Which of 12 crystals that contain indium had a minimum direct gap of 0.289 eV, within 0.030 eV? We calculated one candidate after another with PBEsol+D3(BJ) in GPAW. Structural relaxation had been done separately, with r2SCAN+D3(BJ). Below is the mean atomic mass of each candidate, which was known before the search.

\begin{tabular}{lrr}
\hline
candidate & structure & mean atomic mass (u) \\
\hline
In2SeS & Pm & 85.17 \\
Ga4In4Se7S & P3m1 & 82.69 \\
GaIn5Se4S2 & Cm & 85.32 \\
In4Se3S & P3m1 & 91.03 \\
InSe & R3m & 96.90 \\
Ga4In2SeS5 & Cm & 62.32 \\
GaInS3 & Cmc2\_1 & 56.14 \\
GaInS2 & P6\_3mc & 62.17 \\
GaIn3S4 & P3m1 & 67.80 \\
In2Ge4O11 & P-1 & 40.95 \\
Ga3InSe4 & P2\_1/m & 79.98 \\
InSe & P-6m2 & 96.90 \\
\hline
\end{tabular}

We relied on a trend seen earlier for crystals that contain indium, where those with a higher mean atomic mass mostly had a smaller minimum direct gap. For the first candidate, Ga4In2SeS5, the minimum direct gap came out as 0.969 eV. The result was above the target, so In4Se3S came next, at a higher mean atomic mass of 91.03 u. It gave 0.424 eV. The value exceeded the target, so we moved to a higher mean atomic mass and took InSe (R3m) (96.90 u), which gave 0.304 eV. That matched the target of 0.289 eV, so the search stopped after three runs.